## Search for a target energy above the bulk among single layers

To find which of 12 single layers reaches an energy above the bulk of 0.18 J/m² to within 0.02 J/m², candidates were calculated in turn using r2SCAN+D3(BJ) as implemented in VASP.

For each candidate, the mean nearest-neighbour distance had already been calculated. These values are as follows.

| candidate | mean nearest-neighbour distance (Å) |
|---|---|
| Ga2In2Se3S | 2.509 |
| WMo2Se3S3 | 2.439 |
| ScSbSe3 | 2.721 |
| SnSeS | 2.624 |
| ZrMo2O8 | 1.782 |
| SrBiS2F | 2.548 |
| CuO2 | 1.911 |
| SnSe2 | 2.712 |
| SbI3 | 3.033 |
| CdBr2 | 2.790 |
| ZrHf4Se10 | 2.665 |
| W2Mo2Se3S5 | 2.431 |

Earlier results for single layers show that those with a larger mean nearest-neighbour distance mostly have a lower energy above the bulk, and this trend guided the choice.

The search begins with CuO2, which gives 0.57 J/m². This is too high, so a crystal with a larger mean nearest-neighbour distance is taken next: SbI3, with a mean nearest-neighbour distance of 3.033 Å. It gives 0.18 J/m². This crystal is therefore the one that was sought, and the search ended there.